We want to find the biaxial strain in the (10-10) plane at which Li8SnO6 (R-3) has a volume per atom of 8.76 Å³, within 0.02 Å³. To find it, we use calculations with PBEsol, carried out in VASP. Calculations are available only at the following settings: -2, -1, 0, +1 and +2 %.

Our starting point is +2 %, which gives 9.00 Å³.

The value so far is too high. Since stretching a crystal usually gives it more volume, the next setting should lie on the side this indicates, so we try 0 %. It gives 8.75 Å³.

This lies close enough to the target, and we stop here.